The 12 crystals of space group I4_1/a are searched for a band gap of 2.0 eV, within 0.3 eV, by calculating one candidate at a time with HSE06@PBE in GPAW. Before these calculations, each structure was relaxed with PBEsol. Already known for all candidates is the mean atomic mass:

| candidate | mean atomic mass (u) |
|---|---|
| SrAu2O4 | 77.9 |
| ZrSiO4 | 30.6 |
| LaAsO4 | 46.3 |
| MoPbO4 | 61.2 |
| ZrSnO4 | 45.7 |
| LiLuF4 | 43.0 |
| LaNbO4 | 49.3 |
| ZrGeO4 | 38.0 |
| LiYF4 | 28.6 |
| ZrHfS4 | 66.3 |
| CaWO4 | 48.0 |
| SbAsO4 | 43.4 |

The choice is guided by earlier results for crystals of space group I4_1/a: where the mean atomic mass is higher, the band gap is mostly smaller.

1. Starting with LaAsO4 gives 6.2 eV.
2. Too high. Next is ZrHfS4, whose mean atomic mass is higher at 66.3 u, giving 2.0 eV.

This crystal meets the target 2.0 eV within the tolerance and ends the search after two runs.